We look for a minimum direct gap of 3.265 eV, within 0.200 eV, among 12 crystals of three elements. Each candidate is calculated in turn with HSE06 in VASP 6.6.1. Structural relaxation was done first, with r2SCAN, and the calculations here were run on the resulting structures.

The table below gives the known mean atomic mass of each candidate.

```
candidate         structure  mean atomic mass (u)
Zn2SeS                 P3m1                  60.4
KMgF3      cubic perovskite                  24.1
Ca3SnO                Pm-3m                  51.0
Pb4Se3S               P-6m2                 137.2
Hf3TiO8               P-4m2                  59.3
Al3AsP2                Imm2                  36.3
CaSb2O6               P-31m                  42.2
CoCuO2                 R-3m                  38.6
Si2Ge3Sn             Pmn2_1                  65.5
Al2Ga3As5              Imm2                  63.8
GaIn4As5                R3m                  90.4
LaCrS3                 R-3c                  57.4
```

The choice is guided by a trend seen earlier for crystals of three elements. Those with a higher mean atomic mass mostly show a smaller minimum direct gap. We start with KMgF3. Its minimum direct gap comes out as 9.960 eV. Since the value lies above the target, we take Si2Ge3Sn, whose mean atomic mass is higher at 65.5 u. Its result is 0.596 eV. The linear estimate from the last two results is a mean atomic mass of about 53.7 u. The closest remaining candidate is Ca3SnO (51.0 u). It gives 0.447 eV. For Ca3SnO the value went the wrong way. This shows that mean atomic mass is only a rough guide, and the search continues. Since the value lies below the target, we take CoCuO2, whose mean atomic mass is lower at 38.6 u. Its result is 3.216 eV. This crystal is the one that was looked for, so the search stops here.